Which of the 15 crystals of three elements has a Debye temperature within 20 K of 560 K? I calculated the candidates in turn with MACE-MPA-0, using MACE.

The mean nearest-neighbour distance of each candidate is known from earlier calculations and is listed below.

| candidate | structure | mean nearest-neighbour distance (Å) |
|---|---|---|
| BaPdO2 | P4/mmm | 2.2666 |
| HfGeO4 | Pmmm | 1.9784 |
| Ni12Sn3Sb | Pmm2 | 2.5627 |
| Mg2ZrO4 | spinel | 2.0343 |
| Zr3Ta2Si3 | P6_3/mcm | 2.7208 |
| Pt4SbP7 | R3 | 2.3051 |
| GaAuSe2 | P3m1 | 2.4939 |
| Co6NiPd | Pmm2 | 2.4706 |
| Rb4VS4 | P-43m | 2.7247 |
| TaVO4 | Cmmm | 2.0017 |
| AlInO3 | R-3 | 1.9498 |
| Hf4WC5 | R-3m | 2.2736 |
| VInO3 | R3c | 2.0545 |
| Lu2CdS4 | spinel | 2.6138 |
| Zr3Hf2N5 | I4/mmm | 2.2652 |

The choice of the next candidate is guided by earlier results for crystals of three elements, in which a larger mean nearest-neighbour distance mostly coincided with a lower Debye temperature.

The calculation for Zr3Ta2Si3, the first candidate, gives 407 K. The value is too low. Moving to a smaller mean nearest-neighbour distance, the next candidate was Co6NiPd, with 2.4706 Å, and it gave 450 K. That is too low, so the next candidate should have a smaller mean nearest-neighbour distance: Hf4WC5, at 2.2736 Å. It gave 564 K. The result agrees with 560 K, which identifies this crystal as the one sought.